Crystals of two elements screened by effective hole mass

We seek, among 14 crystals of two elements, one whose effective hole mass is 0.81 mₑ within 0.09 mₑ, calculating the effective hole mass of one candidate at a time with GLLB-SC in GPAW. Before these calculations, the structures had been relaxed with PBE. The band gap of each candidate is known from earlier calculations:

```
candidate	band gap (eV)
GaP (zinc blende)	2.541
PbCl2 (rutile)	5.274
Y2O3 (R-3c)	8.121
GaN (P6_3/mmc)	2.164
AlSb (wurtzite)	1.840
Hf3N4 (Fd-3m)	2.503
MgF2 (rutile)	12.457
SiGe (zinc blende)	1.028
ZnS (wurtzite)	3.564
SiC (zinc blende)	2.536
SiO2 (P4_12_12)	9.755
LiC (Immm)	5.872
ZnO (wurtzite)	2.242
AgBr (rock salt)	1.867
```

In earlier results for crystals of two elements, the effective hole mass is mostly larger where the band gap is larger. This is used to select among the candidates. First candidate: LiC, with an effective hole mass of 2.57 mₑ. Above the target, so the choice moves to a smaller band gap. SiGe (1.028 eV) gives 0.15 mₑ. Linear estimate from the last two results: band gap about 2.349 eV. Closest remaining candidate: ZnO, at 2.242 eV. Result: 0.73 mₑ. 0.73 mₑ for ZnO is within the tolerance. Search finished after three runs.